# Screening crystals of space group P3m1 for a specified density

The aim is to find, among 9 crystals of space group P3m1, one with a density of 6.493 g/cm³, within 0.200 g/cm³. Candidates are calculated one by one with PBEsol in VASP 6.6.1.

The table below lists the mean atomic mass already known for each candidate.

| candidate | mean atomic mass (u) |
|---|---|
| HfTi2SiC4 | 43.79 |
| IrPbAsP | 126.33 |
| Mg2Hg2SeS3 | 78.12 |
| Tl2Pt4P3I3 | 138.56 |
| CoHg5O6 | 96.49 |
| MgPbSeS | 85.63 |
| Ni3Si5Bi | 58.39 |
| Al12CuAgIr2 | 54.98 |
| SiGe2PbO8 | 42.38 |

Earlier results for crystals of space group P3m1 show that those with a higher mean atomic mass mostly have a higher density. This guides the choice.

The first candidate is Al12CuAgIr2, with a calculated density of 5.653 g/cm³. To bring the value up, Ni3Si5Bi is taken next, with a higher mean atomic mass of 58.39 u. It gives 6.435 g/cm³. This crystal meets the criterion, so no further candidates are checked.